Screening of crystals of three elements for a chosen minimum direct gap

Target: a minimum direct gap of 4.6 eV, within 0.1 eV. Candidates: 11 crystals of three elements. Each is calculated in turn with PBE in VASP 6.6.1.

For each candidate, the formation energy was calculated earlier. The table below collects these values.

```
candidate  structure  formation energy (eV/atom)
BaWO4         I4_1/a                       −2.66
Ga2InN3       I4/mmm                        0.18
Ge2Se3S           C2                       −0.27
TiSiO4            Cc                       −2.90
SrMgBr4         R-3m                       −1.71
ScAlO3           R-3                       −3.22
CuBiBr4         R-3m                       −0.43
Be4CdSe5       I-4m2                       −0.71
Na3ICl2        P-3m1                       −1.65
Sc3GaN4       P6_3mc                       −1.37
YAl2N3          Immm                       −1.14
```

The choice of candidates relies on earlier results for crystals of three elements. There, the minimum direct gap mostly falls as the formation energy rises. Those with a higher formation energy mostly have a smaller minimum direct gap. The first candidate is Sc3GaN4. Its minimum direct gap comes out as 1.0 eV. Too low. The next pick is ScAlO3, whose formation energy is lower, at −3.22 eV/atom. It gives 4.5 eV. This crystal matches the target of 4.6 eV. The search is complete after two runs.